We look for the pressure that gives Sr2ZrO4 (I4/mmm) a mean nearest-neighbour distance of 2.12 Å, within 0.01 Å. Each run is a PBEsol calculation in Quantum ESPRESSO 7.5. Runs were possible at a fixed set of settings only. These were 0, 4, 8 and 12 GPa.

The first run is at 0 GPa. It gives 2.16 Å.

It is known that pressure usually brings the atoms closer together. With the value too high, the search turns to 8 GPa. The result there is 2.12 Å. That is within the tolerance, and the search ends.